We want the thickness of a film with (100) faces at which GeO2 (rutile) has an electron affinity of 6.51 eV. A tolerance of 0.02 eV is allowed. The runs use r2SCAN in GPAW. The atomic positions and cells were first relaxed with PBE. Only 4.5, 6.7, 8.9 and 11.2 Å can be used as settings.

First run: 8.9 Å. Result: 6.41 eV. Too low. With one point the direction is unclear. A second run at 6.7 Å gives 6.25 eV. The value moved away from the target. So we go the other way, to 11.2 Å. This gives 6.51 eV. That is close enough to 6.51 eV. We stop here.